Search over share of Zn replaced by Cd for a target volume per atom of Mg2Zn4Se5S (P3m1)

The aim is to find the share of Zn replaced by Cd at which Mg2Zn4Se5S (P3m1) has a volume per atom of 25.0 Å³ to within 0.2 Å³. Each run is a PBE calculation in VASP 6.6.1. No settings other than 0, 25, 50, 75 and 100 % can be run.

We start at 0 % and obtain 24.1 Å³. Since the first run, at the extreme setting, came out too low, the search can only move in one direction. 25 % comes next and gives 25.1 Å³. With the result this close to 25.0 Å³, within the tolerance, no further runs are needed. The search took two runs.